**Finding the share of Ta replaced by Nb at which Ta6CN2 (P-31m) reaches a target density**

Sought: the share of Ta replaced by Nb that brings the density of Ta6CN2 (P-31m) to 7.957 g/cm³, within 0.400 g/cm³. Each run uses r2SCAN in VASP. The available settings are 0, 33.3, 66.7, 83.3 and 100 %. No other setting can be run.

Starting at 83.3 %, the result is 9.287 g/cm³. Since the result is too high and a single run says nothing about direction, 66.7 % is tried next. The result is 10.501 g/cm³. The result moved off, so 100 % is tried on the other side, giving 8.079 g/cm³. That result is within the tolerance, and the search stops after three runs.